The target is a work function of 4.447 eV for Re (hcp), with a tolerance of 0.010 eV. We vary the thickness of a film with (11-20) faces and compute each setting with r2SCAN in VASP 6.6.1. We first relax all structures with PBE and then run the calculations on them. The setup permits runs at 5.5, 6.9, 8.3 and 9.7 Å. No intermediate or further settings enter the calculation.

The first run, at 6.9 Å, gives 4.720 eV.

This is too high, and one run does not show which way to go, so we make a second run at 8.3 Å. It gives 4.497 eV.

Since the last step helps but does not reach the target, we move on to 9.7 Å and find 4.445 eV.

This lies within the tolerance, and the search ends after three runs.

Below we list the runs described so far, one row per run, in order of execution.

```
thickness (Å)  work function (eV)
6.9                         4.720
8.3                         4.497
9.7                         4.445
```